**The ionisation energy across films with (010) faces: looking for a given value**

The goal is to find which of 15 films with (010) faces has an ionisation energy of 4.32 eV, within 0.10 eV. The ionisation energy is calculated with PBEsol in VASP 6.6.1, one candidate at a time.

We begin with known values. The following table gives the band gap of each candidate from earlier calculations.

```
candidate,crystal structure,film,band gap (eV)
AlGa2AsP2(010),Imm2,3.9 Å,1.816
AlGa2In3As3P3(010),Cm,18.3 Å,0.761
LaCO(010),C2/m,5.9 Å,2.644
HfTiO4(010),Pc,4.9 Å,3.401
Al3Ga2As2P3(010),Cm,3.9 Å,1.887
CuBiS2(010),Pnma,3.9 Å,0.613
SiGe(010),Cm,"3.9 Å, H-capped",1.952
ZrHfO4(010),Pmmn,8.9 Å,3.063
SnPb2TeSe2(010),Immm,13.1 Å,0.296
Ti2N2O(010),Cmc2_1,12.0 Å,1.999
BaSnS2(010),P2_1/c,18.0 Å,1.671
SnO2(010),Pbca,4.8 Å,2.382
Si3Ge(010),Pmc2_1,"13.4 Å, H-capped",0.578
Ga2In2BiP3(010),Cm,10.2 Å,0.626
AlGa2As3(010),Imm2,18.1 Å,0.793
```

Earlier results for films with (010) faces show a trend. Those with a larger band gap mostly have a higher ionisation energy. We use this to guide the choice. I started with ZrHfO4(010). The calculation gives 5.13 eV. The value lies above the target. A crystal with a smaller band gap is therefore next. This is SnO2(010), at 2.382 eV. The result is 8.26 eV. For SnO2(010), the value went further from the target. This does not fit the rule of thumb. The band gap alone does not decide the result. I continued the search. Since the value is too high, the search moves to a smaller band gap. The next candidate is SnPb2TeSe2(010), with 0.296 eV. It gives 4.04 eV. The last two results define a straight line. On this line, the target lies at a band gap of about 0.434 eV. The next candidate is Si3Ge(010), with 0.578 eV. It gives 4.36 eV. The target of 4.32 eV is met within the tolerance. The search over crystals took four runs.